# Finding the thickness of a film with (110) faces at which Li2GaAu (F-43m) has a given mean nearest-neighbour distance

Find the thickness of a film with (110) faces for which the mean nearest-neighbour distance of Li2GaAu (F-43m) equals 2.6280 Å, within 0.0010 Å. The calculations use SevenNet-0 and run in SevenNet. The allowed settings are 4.4, 6.5, 8.7 and 10.9 Å. We cannot run a calculation at any other setting.

At 4.4 Å, the first calculation gives 2.6125 Å.

Step 2. The value from the first run is too low. That run used an end setting, so all remaining settings lie on one side of it. We take 6.5 Å next. The result is 2.6283 Å.

The result lies within the tolerance. We are done after two runs.